Searching among crystals of space group I-4m2 for a given formation energy

In this exercise, the formation energy of 11 crystals of space group I-4m2 is calculated candidate by candidate with PBEsol in VASP, until one is found at -0.601 eV/atom within 0.040 eV/atom.

Earlier work has established the mean nearest-neighbour distance of all candidates. The values are as follows.

| candidate | mean nearest-neighbour distance (Å) |
|---|---|
| Al4GaAs3P2 | 2.4148 |
| NaLiBi2Te4 | 3.0897 |
| AlIn2Sb2N | 2.4503 |
| GaInSbAs | 2.5860 |
| TiAl2Ir | 2.7348 |
| AlGa2Sb2As | 2.7469 |
| YSc2Ga4InN8 | 2.0160 |
| CaZn2O3 | 2.0283 |
| Hf2Ti2CN | 2.1463 |
| RbCd2AsSe | 2.7401 |
| MgZn2Se3 | 2.4697 |

Since earlier results for crystals of space group I-4m2 show that a larger mean nearest-neighbour distance mostly accompanies a higher formation energy, we let the mean nearest-neighbour distance guide the choice.

The search starts at GaInSbAs, whose calculated formation energy is -0.129 eV/atom. This is too high, so a crystal with a smaller mean nearest-neighbour distance is taken next: Al4GaAs3P2, with a mean nearest-neighbour distance of 2.4148 Å. It gives -0.447 eV/atom. Too high a value calls for a smaller mean nearest-neighbour distance. The next candidate is Hf2Ti2CN, at 2.1463 Å, and it yields -1.019 eV/atom. Let us summarize the search. Following its rule and the results gathered, one expects the desired crystal to have a mean nearest-neighbour distance no lower than 2.1463 Å and no higher than 2.4148 Å. Inspection of the remaining candidates shows that none has a mean nearest-neighbour distance in this interval, so the search yields no crystal. For comparison, Al4GaAs3P2 gave the closest value, -0.447 eV/atom, over the three runs carried out.